Calculations with MACE-MPA-0 in MACE are used to find the pressure at which CaOsSeO2 (P4/mmm) has a mean nearest-neighbour distance of 2.2242 Å. A deviation of up to 0.0030 Å is accepted. The available settings are 0, 3, 6, 9 and 12 GPa, and no others can be run.

At 0 GPa, the first value is 2.2597 Å. The current result is too high, and pressure usually brings the atoms closer together. The search therefore continues with 6 GPa, which gives 2.2153 Å.

The target is enclosed by the runs at 0 GPa and 6 GPa. The next run, at 3 GPa, lies between them and gives 2.2321 Å. No available setting meets the target. The neighbouring settings 3 GPa and 6 GPa give results on either side of 2.2242 Å, but both miss the tolerance. Closest is 3 GPa, at 2.2321 Å. Linear interpolation puts the target at about 4.4 GPa.